A crystal with a minimum direct gap of 1.4 eV, to within 0.1 eV, is to be found among 12 crystals of four elements. Each candidate is calculated in turn with LAK in VASP. Relaxation of the crystal structures had been carried out with PBEsol in advance.

The mean atomic mass of each candidate is already known and is listed below.

| candidate | structure | mean atomic mass (u) |
|---|---|---|
| Ga2Tl2Te3Se | Fmm2 | 126.2 |
| AlIn4As3P2 | C2 | 77.3 |
| NaLiTa2O6 | Pmm2 | 48.8 |
| YGa2InN4 | R3m | 49.9 |
| TaNbV2O10 | P4 | 38.3 |
| HfSiGe2O8 | P2/m | 40.0 |
| Ba3Ti2SnO9 | P4/mmm | 51.4 |
| Ga2In3AsP4 | Imm2 | 68.3 |
| LaScCdO4 | I4mm | 51.5 |
| Zn3Hg2SeS4 | R3m | 80.5 |
| Ba2CaTeO6 | I4/m | 53.8 |
| Sr2ZrTiO6 | Fm-3m | 41.0 |

A trend known from earlier results for crystals of four elements was used: a higher mean atomic mass mostly goes with a smaller minimum direct gap.

The first candidate is Zn3Hg2SeS4, and its minimum direct gap comes out as 1.1 eV. Since the value is too low, a candidate with a lower mean atomic mass is chosen. AlIn4As3P2 (77.3 u) gives 1.4 eV. The target 1.4 eV is thereby met, so this crystal was taken as the one looked for.